Runs with PET-OMat-S in UPET 0.3.1 were used to locate the biaxial strain in its plane at which the mean nearest-neighbour distance of RhO2 (single layer) equals 2.016 Å to within 0.002 Å. Only -2, -1, 0, +1 and +2 % are available as settings for the runs.

A first calculation at 0 % returns 2.007 Å.

So far the value is too low. The next setting follows from the fact that stretching a crystal usually moves its atoms apart, which points to +2 %. Its result is 2.021 Å.

From the last two runs, a linear estimate lands at about +1.3 %. At +1 %, the closest setting available, the result is 2.013 Å.

Neither +1 % nor +2 % gets within the tolerance of the target value 2.016 Å, although the target lies between their results and no setting lies between them. +1 % is nearer, at 2.013 Å. Linear interpolation between the two gives about +1.4 %.